We want the lattice parameter c of YRu3B2 (P6/mmm) to equal 3.017 Å, within 0.001 Å. The setting we vary is the share of B replaced by C. Each run is an r2SCAN calculation in VASP. Keep in mind that only a few settings are available. They are 0, 8.33, 16.67 and 25 %.

Let us start with 8.33 %. The result is 3.008 Å. The value falls short of the target. To learn which way to go, we need another point. At 25 % we obtain 2.987 Å. The last two runs define a straight line. That line hits the target near 1.2 %. We run at 0 %, the nearest setting, and obtain 3.017 Å. This value lies within the tolerance. The search ends after three runs.